## A screen of films that contain carbon for a given ionisation energy

The question here is which of the 11 films that contain carbon comes to an ionisation energy of 2.885 eV, to within 0.070 eV. Calculations are done one candidate at a time, with PBEsol in the unnamed code. The candidates and their band gaps, as obtained in earlier calculations, are as follows:

| candidate | crystal structure | film | band gap (eV) |
|---|---|---|---|
| Si2GeSnC2(100) | I-4m2 | 3.5 Å | 0.20 |
| GeSn5C4(11-20) | R3m | 7.5 Å | 0.41 |
| AlInCO(11-20) | P3m1 | 3.5 Å | 1.13 |
| Si3Ge2SnC2(11-20) | P3m1 | 3.6 Å | 0.94 |
| VTl2CS(11-20) | P-6m2 | 3.5 Å | 0.33 |
| Si2CN4(010) | P2_1/m | 6.9 Å | 0.90 |
| Si3GeSn2C4(11-20) | R3m | 3.4 Å | 0.77 |
| Si2GeC(100) | Pmn2_1 | 8.5 Å | 0.33 |
| YCN(010) | C2/m | 7.4 Å | 0.16 |
| GePb2C(11-20) | R3m | 4.0 Å | 0.48 |
| HC2N3(110) | Cmc2_1 | 11.6 Å | 3.00 |

Earlier work on films that contain carbon suggests that their band gaps and ionisation energies mostly rise together, a larger band gap going with a higher ionisation energy. That guided the selection here.

1. VTl2CS(11-20) is calculated first and gives 3.605 eV.
2. The value is above the target, so YCN(010) is chosen for its smaller band gap of 0.16 eV. Its result is 2.892 eV.

That matches 2.885 eV closely enough, so the search stops after two runs.